Calculations with PBEsol, performed in VASP, are used to find the biaxial strain in the (0001) plane at which La2O3 (P6/mmm) has a strain normal to the plane of -0.59 %, allowing a deviation of 0.07 %. Calculations are available only at the settings -2, -1, +1 and +2 %.

A first calculation at -1 % gives a value of 0.41 %. At this stage the value was too high. It is known that a crystal that is stretched in a plane usually gets thinner across it. The search therefore turned to +2 %, and the result was -0.76 %. The target is bracketed by the runs at -1 % and +2 %. A calculation at +1 %, in between, gives -0.39 %. No setting satisfies the tolerance in this case. The results for +1 % and +2 %, which are neighbours among the available settings, bracket the target of -0.59 % without either coming close enough. The best of them is +2 %, with -0.76 %. On a straight line between the two results, the target corresponds to about +1.5 %.